This section determines, by r2SCAN calculations in VASP, the pressure that brings the minimum direct gap of Cu2HgSiS4 (I-42m) to 0.777 eV with a tolerance of 0.010 eV. It should be borne in mind that the workflow permits runs at 0, 2, 4, 6 and 8 GPa alone.

The first run, at 6 GPa, gives 0.902 eV. This is above the target, and a single run does not show which way to move, so a second run is made at 8 GPa. It gives 0.948 eV. The last two points, joined by a straight line, meet the target at around 0.6 GPa. Taking the nearest available setting, 0 GPa, the result is 0.699 eV. A straight line through the last two runs reaches the target at about 2.5 GPa. The nearest available setting is 2 GPa, which gives 0.784 eV. The target is reached to within tolerance, and the search ends.